We want the mean nearest-neighbour distance of InCuSn2P4 (I-4) at 2.4233 Å, within 0.0005 Å, and need the strain along [001] under uniaxial stress that gets us there. Method: PBE, program: CP2K 2026.2. The available settings are limited to -1.2, 0, +1.2 and +2.4 %, and the answer must be sought among these.

Starting point 0 %, result 2.4162 Å.
With the value too low and knowing that stretching a crystal usually moves its atoms apart, we step over to +1.2 %. That run gives 2.4193 Å.
A straight line through the last two runs hits the target at about +2.7 %. The nearest available setting is +2.4 %, which gives 2.4230 Å.
That is within the tolerance, so the search stops here after three runs.